**LiBC (P6_3/mmc): solving for the pressure at a wanted volume per atom**

For LiBC (P6_3/mmc), I searched for the pressure that gives a volume per atom of 6.951 Å³ within 0.030 Å³, using PBE+D3 in SIESTA. The setting can only take the values 0, 3, 6 and 12 GPa.

The initial calculation at 3 GPa gives 7.400 Å³. Current result: too high. Pressure lowers the volume per atom, so the correction points one way, and 12 GPa is the next run. It gives 6.949 Å³. That is close enough to 6.951 Å³ to be within the tolerance, so no further runs are needed. Interpolated between the runs, 6.951 Å³ exactly corresponds to about 11.96 GPa.